For Sn5Te3Se2 (R-3m), the question is which strain along [0001] under uniaxial stress yields a mean nearest-neighbour distance of 3.104 Å within 0.001 Å. Calculations with r2SCAN, carried out in VASP, provide the answer. No settings other than -2.4, -1.2, 0, +1.2 and +2.4 % were considered in the runs.

Starting at +2.4 %, the result is 3.108 Å. The current value is too high, and the physics offers a clear guide here: stretching a crystal usually moves its atoms apart. Following this, the search turns to 0 %, where the value is 3.099 Å. A linear estimate from the last two results places the target near +1.3 %. We therefore run at +1.2 %, the closest available setting, and obtain 3.104 Å. The value falls within the tolerance, and the search stops here, having used three runs.